Matching a required mean nearest-neighbour distance within a set of crystals that contain tellurium

This record addresses the following question: which of 11 crystals that contain tellurium has a mean nearest-neighbour distance of 1.9377 Å, within 0.0100 Å? The mean nearest-neighbour distance is calculated for one candidate at a time with SOGGA in VASP.

Listed below is the mean atomic mass of each candidate, which is known beforehand.

```
candidate      structure  mean atomic mass (u)
PdTe           NiAs type                117.01
Mg2Zn3TeSe4          R3m                 68.82
ZnTe            wurtzite                 96.49
CdCu4HgSn2Te8       Amm2                114.09
CdCu2SnTe4         I-42m                108.58
GaAgTe2            I-42d                108.20
AgInTe2            I-42d                119.47
ZnHg2PbTe4           R3m                148.02
BeHg2PbTe4           R3m                140.97
ZnCdTeSe            Pmm2                 96.09
TeO3                R-3c                 43.90
```

Earlier results for crystals that contain tellurium show that those with a higher mean atomic mass mostly have a larger mean nearest-neighbour distance. This guides the choice of the next candidate. The first calculation, for CdCu4HgSn2Te8, yields 2.6047 Å. As the result exceeds the target, the next candidate should have a lower mean atomic mass. TeO3, with 43.90 u, yields 1.9324 Å. The result is close enough to 1.9377 Å, so this is the crystal that was looked for. The search took two runs.